The question was at which shear strain between [001] and [110] the minimum optical phonon frequency of Li2O (antifluorite) reached 415.0 cm⁻¹, within 4.0 cm⁻¹. It was answered with PBEsol calculations in Quantum ESPRESSO. Runs were available for 0, +2.25, +4.5 and +6.75 %, and only for these.

At +6.75 %, the starting point, the result was 388.2 cm⁻¹. The value from the first run was too low. That run had used an extreme setting, so all remaining settings lay on one side of it, and +4.5 % came next, giving 406.7 cm⁻¹. The direction was right but the target was not yet reached, so a run at +2.25 % followed, giving 425.8 cm⁻¹. The search ended without a setting within the tolerance. Settings +2.25 % and +4.5 %, which were neighbours, gave results on either side of 415.0 cm⁻¹. +4.5 % came closest with 406.7 cm⁻¹. Linear interpolation between them placed the target at about +3.5 %.